**Mean nearest-neighbour distance of Ga3AsP2 (P3m1) as a function of biaxial strain in the (0001) plane**

Target: a mean nearest-neighbour distance of 2.366 Å for Ga3AsP2 (P3m1), within 0.001 Å. Setting: biaxial strain in the (0001) plane. Method: WC in GPAW. Runs can be done only at -2.25, -1.5, -0.75 and 0 %, and at no other settings.

First up is 0 %, giving 2.387 Å. So far the result is too high, and stretching a crystal usually moves its atoms apart. That points to -0.75 %, and the run there gives 2.382 Å. The result moved toward the target without reaching it, so -1.5 % comes next. It gives 2.376 Å. A linear estimate from the last two runs points to about -2.75 %. The closest setting we can use is -2.25 %, and it gives 2.366 Å. That is within tolerance of the target, so the search stops here after four runs.